At which pressure does the lattice parameter a of InNi2 (P6_3/mmc) reach 4.2354 Å, within 0.0030 Å? Calculations with PET-MAD-S 1.6 in UPET 0.3.1 answer this. Runs are possible only at 0, 2, 4 and 6 GPa.

The search begins at 0 GPa, with a result of 4.2711 Å. It is known that pressure usually shortens the lattice parameters. With the current value too high, that points to 4 GPa, and the run there gives 4.2348 Å. This falls within the tolerance, so the search for 4.2354 Å ends with two runs.